### Lattice parameter a of Pb2SeS (R-3m) as a function of pressure

For Pb2SeS (R-3m), we look for the pressure at which the lattice parameter a equals 4.197 Å within a tolerance of 0.002 Å. The answer is found by running PBEsol calculations in Quantum ESPRESSO at several settings. Runs can be carried out at 0, 0.5, 1 and 2 GPa and at no other settings.

At 1 GPa, the starting point, the calculation yields 4.217 Å. The result up to here was too high. Given that pressure usually shortens the lattice parameters, the appropriate next setting was 2 GPa, and it gave 4.196 Å. The result falls within the tolerance around the target 4.197 Å, which ended the search after two runs. If the runs are interpolated, exactly 4.197 Å is expected at about 1.952 GPa.